**A hunt through crystals that contain tin for a given maximum zone-centre phonon frequency without LO shift**

There are 10 crystals that contain tin to choose from. We want one with a maximum zone-centre phonon frequency without LO shift of 303.20 cm⁻¹, give or take 20.00 cm⁻¹. Each candidate is calculated in turn with optB88-vdW in SIESTA.

Earlier calculations supply one number per candidate: its mean nearest-neighbour distance. The table gives these numbers.

```
candidate,mean nearest-neighbour distance (Å)
ZnSnSb2 (I-42d),2.72
ZrSnCl6 (P-31m),2.54
CuSnO2 (P4mm),2.06
MoSnS4 (P2/m),2.47
ZnSn (I-4m2),2.85
SiSnC2 (R3m),1.98
BaSn2PbO6 (Amm2),2.20
Mg4SiSnO8 (F-43m),1.90
LiMgPdSn (F-43m),2.83
SnPb3O (Pm-3m),2.78
```

Earlier results give a useful hint, at least for crystals that contain tin. The mean nearest-neighbour distances and maximum zone-centre phonon frequencies without LO shift mostly move in opposite directions. So a candidate with a larger mean nearest-neighbour distance likely has a lower maximum zone-centre phonon frequency without LO shift.

The search begins with MoSnS4. The calculation gives 335.65 cm⁻¹. The result is above the target. We turn to a crystal with a larger mean nearest-neighbour distance: ZrSnCl6, at 2.54 Å. Its result is 327.36 cm⁻¹. A linear estimate points to a mean nearest-neighbour distance near 2.74 Å. The nearest remaining candidate is ZnSnSb2, with 2.72 Å. Its result is 190.76 cm⁻¹. The search has not found the crystal it was after. Its mean nearest-neighbour distance should be between 2.54 Å and 2.72 Å, judging by the results so far and by the rule that steered the search. None of the candidates not yet tried lies there. The nearest result was for ZrSnCl6, at 327.36 cm⁻¹.